Calculations with PBE+D3(BJ) in CP2K are used to find the pressure at which the mean nearest-neighbour distance of MgZn2Ag (Heusler) equals 2.752 Å within 0.005 Å. Runs are restricted to 0, 4, 8 and 12 GPa, and the search is confined to these settings.

At 8 GPa, the first calculation gives 2.678 Å. It is known that pressure usually brings the atoms closer together. Because the current value is too low, the next run used 4 GPa and obtained 2.713 Å. Drawing a straight line through the last two results puts the target near -0.5 GPa. The run at 0 GPa, the nearest setting, gives 2.755 Å. This is within the tolerance. The search is complete after three runs.